## Which of the films that contain nitrogen has the electron affinity we are after?

We have 10 films that contain nitrogen and want one whose electron affinity is 4.0 eV, give or take 0.1 eV. The electron affinity is calculated with Quantum ESPRESSO at the WC level, one crystal at a time. Before these calculations, the crystal structures were relaxed with a different method, PBE.

Here is the band gap of each candidate, as found in earlier calculations.

```
candidate       crystal structure                    film  band gap (eV)
SrMg2N2(11-20)              P-3m1                   7.3 Å          0.687
LiSi2N3(110)                    –  9 Å, Li at the surface          3.596
LiAgSi4N6(110)                  –  9 Å, Ag at the surface          1.885
ScAlN2(11-20)                P3m1                  10.0 Å          2.212
LiCuSi4N6(110)                  –  9 Å, Cu at the surface          2.570
GaN(110)              zinc blende                  11.3 Å          1.363
InN(110)              zinc blende                   7.1 Å          0.601
NaLiSi4N6(110)                  –  9 Å, Na at the surface          3.108
Si3N4(0001)                P6_3/m                   7.3 Å          1.847
B2PN(11-20)                  P3m1                   8.7 Å          0.802
```

A helpful pattern from earlier results on films that contain nitrogen is that a larger band gap usually comes with a smaller electron affinity. We follow it when choosing.

The first candidate is NaLiSi4N6(110). Its electron affinity comes out as 1.2 eV. We are below the target, so we go to InN(110), whose band gap is smaller at 0.601 eV. This gives 4.7 eV. Fitting a straight line to the last two results, we expect the target near a band gap of 1.102 eV. We try GaN(110), the nearest remaining candidate at 1.363 eV, and get 4.4 eV. If we draw a straight line through the last two results, the target falls at a band gap of roughly 2.379 eV. The closest remaining candidate is ScAlN2(11-20) (2.212 eV), which gives 2.1 eV. The last two results define a straight line that reaches the target at a band gap of about 1.511 eV. Si3N4(0001), with 1.847 eV, is the closest of the remaining crystals, and it gives 3.9 eV. That is close enough to the target of 4.0 eV, so the search ends with this crystal.